Tuning BaSrZr2O6 (Imm2) to a chosen density by varying the strain along [100] under uniaxial stress

For BaSrZr2O6 (Imm2), we look for the strain along [100] under uniaxial stress at which the density comes to 5.926 g/cm³ within 0.006 g/cm³. All runs use PBEsol and are done in VASP. Runs can be done at -2, -1, 0, +1 and +2 %, but not at any setting in between or beyond.

We start at 0 % and get 5.896 g/cm³.

Physics helps here: stretching a crystal usually lowers its density. As the current value is too low, we move to -1 %. The result is 5.927 g/cm³.

That falls close enough to 5.926 g/cm³, and the search is done.

Interpolation between the runs places exactly 5.926 g/cm³ at about -0.97 %.